Goal: find which of 15 crystals that contain carbon has a Young's modulus of 181.9 GPa, within 20.0 GPa. We calculate the Young's modulus one candidate at a time with MACE-MPA-0 in MACE.

The table lists the volume per atom of every candidate, taken from earlier calculations.

\begin{tabular}{lr}
\hline
candidate & volume per atom (Å³) \\
\hline
Ti2TaCrC4 (Cmmm) & 9.90 \\
Zr2Ti2CN3 (R-3m) & 11.06 \\
Ta6C2N (P312) & 13.82 \\
Zr3Hf2C5 (R-3m) & 12.97 \\
Zr2Hf3CN4 (Immm) & 11.99 \\
LaScCO (R3m) & 15.28 \\
Si4Ge3SnPb3C5 (Pm) & 18.01 \\
TaNb3C2N2 (Pmm2) & 11.07 \\
HfTa2C3 (Immm) & 11.53 \\
Ti2V2CN (Pm) & 11.79 \\
NbSi4C5 (Imm2) & 11.23 \\
TaNb2CN2 (C2/m) & 11.11 \\
Si6GeSn4C (Pc) & 22.43 \\
Ta2CrC3 (Immm) & 10.36 \\
Zr2NbCN2 (Cm) & 12.85 \\
\hline
\end{tabular}

Among crystals that contain carbon, a larger volume per atom mostly goes with a lower Young's modulus, according to earlier results. The search uses this to pick candidates. We begin the search at Zr3Hf2C5, which yields 468.9 GPa. That is too high, so we move to a crystal with a larger volume per atom: Si4Ge3SnPb3C5, at 18.01 Å³. It gives 72.2 GPa. We fit a straight line to the last two results and find a volume per atom of about 16.62 Å³. Among the rest, LaScCO (15.28 Å³) is nearest. It gives 157.9 GPa. From the last two results, a straight line places the target at a volume per atom of about 14.52 Å³. Ta6C2N, with 13.82 Å³, lies closest and yields 291.3 GPa. The search ends with no match after four runs. Judging by the results and the guiding rule, the wanted volume per atom lies between 13.82 Å³ and 15.28 Å³, but the untried candidates offer nothing there. The best result remains 157.9 GPa for LaScCO.